**Mean nearest-neighbour distance of BeCdSi2P4 (I-4) as a function of pressure**

At which pressure does the mean nearest-neighbour distance of BeCdSi2P4 (I-4) come to 2.2407 Å, within 0.0060 Å? Runs with PET-OMat-S in UPET 0.3.1 were made to find out. Runs were possible only at the following settings: 0, 4, 8, 12 and 16 GPa.

At 0 GPa, the first run gave 2.2767 Å.

Because pressure usually brings the atoms closer together and the value so far was too high, the setting 8 GPa was tried next. It gave 2.2050 Å.

A linear estimate from the last two runs put the target at about 4.0 GPa. The run was made at 4 GPa, the nearest available, and gave 2.2376 Å.

This was close enough to 2.2407 Å, and the search was closed after three runs.